## Tuning the mean nearest-neighbour distance of Zn2GeSnO6 (R3) by biaxial strain in the (10-10) plane

At which biaxial strain in the (10-10) plane does the mean nearest-neighbour distance of Zn2GeSnO6 (R3) come to 1.960 Å, within 0.001 Å? We answer this with calculations using SevenNet-0 in SevenNet 0.13.0. The settings available for the runs were -0.8, 0, +0.8 and +1.6 %, and no others.

Our first run is at 0 %, and it comes out at 1.969 Å. The value so far is too high. Since stretching a crystal usually moves its atoms apart, the next setting should lie on the side that corrects this, so we try −0.8 %, which gives 1.961 Å. With this result inside the tolerance, we can stop the search.